Calculations with optB86b-vdW in VASP are used to track down the pressure at which the density of MgPbS2 (P3m1) comes to 5.1 g/cm³, allowing a margin of 0.1 g/cm³. Runs are available at 0, 2, 4 and 8 GPa and at no other settings.

To begin with, a run at 0 GPa gives 4.4 g/cm³.
So far the result is too low. Physics offers a guide here: pressure raises the density. Following that hint, the next run uses 4 GPa and yields 4.8 g/cm³.
A linear estimate from the last two runs points to roughly 7.0 GPa, so the next run uses the nearest available setting, 8 GPa, and yields 5.1 g/cm³.
This is within the tolerance of the target value, so no further runs are needed.

Gathered in one place, the runs look like this, listed from first to last.

```
pressure (GPa)  density (g/cm³)
0                           4.4
4                           4.8
8                           5.1
```